To find the pressure at which TiAl (P4/mmm) attains a mean nearest-neighbour distance of 2.77 Å, within 0.01 Å, we performed a series of vdW-DF-cx calculations with VASP. Since runs are possible only at 0, 5, 10, 15 and 20 GPa, the answer is restricted to these values.

The search started from 0 GPa, which gives a value of 2.80 Å.

It is known that pressure usually brings the atoms closer together. As the current result was too high, this pointed to 10 GPa as the next setting, and the run there gave 2.73 Å.

From a linear estimate through the previous two runs, the target should lie at about 4.3 GPa. The closest setting that can be used is 5 GPa, and it gives 2.76 Å.

The result is thus within the tolerance, and the search concluded after three runs in total.